The task is to find, among 11 crystals that contain aluminium, one with an estimated Vickers hardness of 3.51 GPa, within 0.20 GPa. Candidates are calculated one by one with MACE-MPA-0 in MACE. The table lists the bulk modulus of each candidate from earlier calculations.

| candidate | structure | bulk modulus (GPa) |
|---|---|---|
| AlGa4N5 | I-4 | 156.6 |
| Al2GaBP3N | Amm2 | 82.0 |
| AlB4AsP4 | Imm2 | 113.7 |
| Al4Ga2As5P | Cm | 80.0 |
| AlGa2InSb4 | P1 | 47.3 |
| Al2PN | P-4m2 | 126.5 |
| Al3Ga2InSb6 | Pm | 48.9 |
| Al3B3AsP5 | Pmm2 | 79.4 |
| Al3AsP2 | Cc | 93.8 |
| AlIn2P3 | I-4m2 | 78.8 |
| AlInAs2 | P-4m2 | 63.9 |

Earlier results for crystals that contain aluminium show that a higher bulk modulus mostly goes with a higher estimated Vickers hardness. This guides the choice among these candidates.

The search begins with AlB4AsP4. The result is 9.39 GPa. The result is above the target, so we pick a crystal with a lower bulk modulus. This is Al3Ga2InSb6, with 48.9 GPa. It yields 3.58 GPa. This crystal meets the target. No further candidates are needed.